This section determines, by PBEsol calculations in SIESTA, the biaxial strain in the (001) plane for which the strain normal to the plane of Al2NiRu (P4/mmm) is 0.6 %, within 0.1 %. Results may be obtained at -1.6, -0.8, +0.8 and +1.6 %, but not at intermediate or other settings.

A first calculation at +1.6 % gives a value of -1.2 %.

At this stage the result was too low. It is known that a crystal that is stretched in a plane usually gets thinner across it. Accordingly, the search moved to +0.8 %, where the calculated value was -0.6 %.

A linear estimate from the last two runs places the target near -0.80 %. The closest available setting is -0.8 %, which gives 0.6 %.

This result lies within the tolerance, and the search ended.

The runs described above are listed in the following table in the order in which they were carried out.

```
strain (%)  normal strain (%)
1.6                      -1.2
0.8                      -0.6
-0.8                      0.6
```